At which strain along [001] under uniaxial stress does the volume per atom of YAs (rock salt) come to 24.569 Å³, within 0.010 Å³? This is determined with CHGNet 0.3.0 in the chgnet package. No settings other than -2.25, -1.5, -0.75 and 0 % were considered in the runs.

At 0 %, the first run yields 24.754 Å³. It is known that stretching a crystal usually gives it more volume. As the current value is too high, -1.5 % is run next and gives 24.572 Å³. The target is thus met within the tolerance after two runs.